## Searching crystals that contain zinc for a desired minimum optical phonon frequency

Using r2SCAN+D3(BJ) in the unnamed plane-wave code, we went through 14 crystals that contain zinc one candidate at a time, looking for one with a minimum optical phonon frequency of 113.3 cm⁻¹, within 5.0 cm⁻¹. Earlier calculations give the mean nearest-neighbour distance for every candidate, as summarised in the following table.

| candidate | mean nearest-neighbour distance (Å) |
|---|---|
| ZnCdCl4 (C2/m) | 2.4965 |
| TiZnF6 (R-3) | 1.8882 |
| Zn3TeS2 (I-4m2) | 2.3931 |
| ZnSn3O4 (I4mm) | 2.0747 |
| Zn2AlCuS4 (I-42m) | 2.2767 |
| Zn2SiGeSe6 (R3) | 2.3975 |
| ZnS (P6_3mc) | 2.3212 |
| Sc3ZnGaCdO8 (R3m) | 2.0321 |
| ZnSiN2 (P3m1) | 1.7703 |
| ZnSnSe2 (R3m) | 2.5445 |
| ZnSe (P4/nmm) | 2.5004 |
| HfZnO3 (R-3) | 2.0277 |
| MgZnH4O4 (C2/m) | 1.1863 |
| ZnAg2SiS4 (Pmn2_1) | 2.2434 |

In earlier results for crystals that contain zinc, candidates with a larger mean nearest-neighbour distance mostly had a lower minimum optical phonon frequency, so we let the mean nearest-neighbour distance steer the search. The search starts with MgZnH4O4, which gives 151.1 cm⁻¹. The value lies above the target, so we move to ZnSiN2, whose larger mean nearest-neighbour distance of 1.7703 Å should help. It gives 172.7 cm⁻¹. Against expectation, the value for ZnSiN2 moved away from the target, so the mean nearest-neighbour distance is only part of the picture. We continue nonetheless. To bring the result down, we pick a crystal with a larger mean nearest-neighbour distance, namely ZnS (2.3212 Å), and obtain 42.8 cm⁻¹. A straight line through the last two results puts the target at a mean nearest-neighbour distance of about 2.0222 Å. Of the candidates left, HfZnO3 comes nearest, with 2.0277 Å, and it gives 112.7 cm⁻¹. That result lies within the tolerance, which makes this crystal the one sought. The search took four runs in total.